**Finding the share of Li replaced by Na that gives LiF (rock salt) the wanted volume per atom**

This search concerns LiF (rock salt). We want the share of Li replaced by Na at which its volume per atom is 9.50 Å³, within 0.20 Å³. All runs use PBEsol in VASP. The available settings are 0, 33.3, 66.7 and 100 %. No other values can be used.

The search starts at 100 %, with a result of 12.39 Å³. The first setting was at the edge of the range. Its result is too high. The remaining settings all lie on one side of it. Next comes 66.7 %, which gives 11.01 Å³. From the last two runs, a straight line points to about 30 %. We use 33.3 %, the nearest available setting. The result is 9.60 Å³. We are close enough to 9.50 Å³ now, so we stop. In total we made three runs.